Using HSE06 in the unnamed code, we calculate the density of 9 crystals with the wurtzite structure one by one until a value of 3.171 g/cm³, within 0.100 g/cm³, is found.

The mean atomic mass, known beforehand for all candidates, is given in the table below.

| candidate | mean atomic mass (u) |
|---|---|
| MgS | 28 |
| SiC | 20 |
| MgO | 20 |
| MgSe | 52 |
| GaN | 42 |
| AlN | 20 |
| MgTe | 76 |
| InAs | 95 |
| CuI | 95 |

Earlier results for crystals with the wurtzite structure show that those with a higher mean atomic mass mostly have a higher density. This guides the choice of candidates.

For MgO, the first candidate, the density comes out as 2.839 g/cm³. Being below the target, the result calls for a higher mean atomic mass. The next candidate, MgS at 28 u, gives 2.064 g/cm³. With MgS, the result departs further from the target, contrary to expectation. Factors other than the mean atomic mass therefore matter, and we continue. To raise the result, we select MgSe, with a higher mean atomic mass of 52 u. Its value is 3.260 g/cm³. This crystal is therefore the one sought, found after three runs.